## Matching a target band gap among films that contain indium

We search 11 films that contain indium for one with a band gap of 0.832 eV within 0.050 eV, calculating the band gap with PBEsol in Quantum ESPRESSO for one candidate at a time. The following table gives the mean nearest-neighbour distance of each candidate as obtained in earlier calculations.

| candidate | crystal structure | film | mean nearest-neighbour distance (Å) |
|---|---|---|---|
| InTe(110) | rock salt | 4.4 Å | 2.9318 |
| In2Ag(101) | I4/mcm | 6.5 Å | 2.8227 |
| GaInAsN(11-20) | – | 7 Å, As at the surface | 2.1545 |
| InP(110) | zinc blende | 16.6 Å | 2.5288 |
| Li2InPd(110) | F-43m | 6.7 Å | 2.6381 |
| In2NiCu2Au(11-20) | P3m1 | 4.4 Å | 2.5500 |
| AlInAs2(100) | Pmn2_1 | 8.3 Å | 2.4881 |
| YScInN3(100) | C2/m | 9.8 Å | 2.1489 |
| AlIn2Sb2N(100) | I-4m2 | 6.2 Å | 2.4179 |
| InAlN2(110) | I-42d | 5.0 Å | 1.8900 |
| Al3InN4(010) | Cm | 4.8 Å | 1.8643 |

For films that contain indium, earlier results link a larger mean nearest-neighbour distance to a smaller band gap in most cases, which directs the search.

1. The first candidate, AlIn2Sb2N(100), gives 0.000 eV.
2. The value falls short of the target, and we choose Al3InN4(010), whose mean nearest-neighbour distance is smaller at 1.8643 Å. It gives 1.170 eV.
3. The straight line through the last two results meets the target at a mean nearest-neighbour distance of about 2.0242 Å, so YScInN3(100), with 2.1489 Å, comes next. It gives 0.830 eV.

With this result, the search finds the crystal that matches the target of 0.832 eV.